## Finding the thickness of a film with (101) faces that gives TiO2 (rutile) its wanted mean nearest-neighbour distance

This search targets a mean nearest-neighbour distance of 1.882 Å, within 0.001 Å, for TiO2 (rutile). The variable is the thickness of a film with (101) faces, and Buckingham calculations in LAMMPS 22 Jul 2025 supply each value. Runs are available at 5, 7.5, 10 and 12.5 Å and at no other settings.

A first run at 12.5 Å returns 1.908 Å. With the first run at the edge of the range and its value too high, every remaining candidate lies on one side. The search turns to 10 Å and obtains 1.903 Å. The last step goes the right way but not far enough, so the next run moves further, to 7.5 Å, and gives 1.896 Å. A further step in the same direction, to 5 Å, follows and gives 1.882 Å. This is within the tolerance of the target value, so the search ends.